# Searching crystals of space group P-3m1 that contain chlorine for a given minimum direct gap

Which of these 9 crystals of space group P-3m1 that contain chlorine has a minimum direct gap of 4.0 eV, within 0.1 eV? We find out by calculating minimum direct gap for one candidate after another with HSE06 in VASP. The geometries come from an earlier relaxation with PBE. The table below gives the mean atomic mass for all candidates, known in advance.

\begin{tabular}{lr}
\hline
candidate & mean atomic mass (u) \\
\hline
Cs4NbBiCl12 & 69.9 \\
Cs4TaBiCl12 & 74.8 \\
InTl2CuCl6 & 80.0 \\
Cs2GaAgCl6 & 65.6 \\
Ca2PbCl6 & 55.6 \\
InTl2AuCl6 & 93.3 \\
Ca2NCl & 32.4 \\
Na3I2Cl & 59.7 \\
Cs4BiSbCl12 & 71.5 \\
\hline
\end{tabular}

In crystals of space group P-3m1 that contain chlorine, the trend from earlier results is that the minimum direct gap is mostly smaller where the mean atomic mass is higher. We'll let that guide the choice.

We start with Ca2PbCl6, and its minimum direct gap comes out at 5.3 eV. Since the result is above the target, we pick Cs4TaBiCl12 with its higher mean atomic mass of 74.8 u. That gives 2.3 eV. Fitting a straight line through the last two results, we'd want a mean atomic mass of roughly 63.9 u. Cs2GaAgCl6 comes closest among the rest at 65.6 u. It gives 3.8 eV. From a straight line through the last two results, the target sits at about 64.4 u in mean atomic mass. Nearest of the remaining candidates is Na3I2Cl (59.7 u), which gives 4.3 eV. Think of it as a window on mean atomic mass, from 59.7 u up to 65.6 u. The results so far, together with the rule behind the search, say the crystal for 4.0 eV belongs in there. No candidate we still have untried is inside the window. Cs2GaAgCl6 is the closest, with 3.8 eV.